The task is to find which of 11 crystals of space group I4/mmm that contain bismuth reaches an elastic constant C12 of 36 GPa ±2 GPa. Candidates are run one by one with PET-OMAD-S in UPET 0.3.1. Previous calculations provide the mean nearest-neighbour distance for each candidate, listed below.

```
candidate,mean nearest-neighbour distance (Å)
K5Ca2Bi3,3.4912
Bi2SeO2,2.5032
La2Bi,3.3301
BaCaPd4Bi4,2.9074
Ca4Bi2O,2.6845
Ca2Bi,3.2319
Zr4Bi4C,2.6765
Bi2TeO2,2.5479
AlTl5Bi6,3.3769
CaLaBi,3.2980
Bi4Sb,3.3230
```

For crystals of space group I4/mmm that contain bismuth, previous calculations show mean nearest-neighbour distance and elastic constant C12 mostly moving in opposite directions: a larger mean nearest-neighbour distance, a lower elastic constant C12. The choice follows from that. I started with K5Ca2Bi3. Its elastic constant C12 comes out as 11 GPa. As the value fell short of the target, BaCaPd4Bi4, whose mean nearest-neighbour distance is smaller at 2.9074 Å, was calculated next and gave 44 GPa. Above the target. A larger mean nearest-neighbour distance is tried with CaLaBi (3.2980 Å), which gives 36 GPa. That is the one, so no further candidates need to be checked.